For NiCu2 (I4/mmm), the share of Cu replaced by Ag is sought at which the volume per atom equals 13.547 Å³ within 0.200 Å³. All runs use PBEsol in VASP 6.6.1. Calculations are available only at the following settings: 0, 25, 50, 75 and 100 %.

Starting at 25 % yields 11.870 Å³. Too low, and with only one point the trend is unknown. A run at 75 % gives 13.656 Å³. Here the result is close enough to 13.547 Å³ to fall within the tolerance, which ends the search. Interpolation between the runs places an exact 13.547 Å³ at roughly 71.9 %.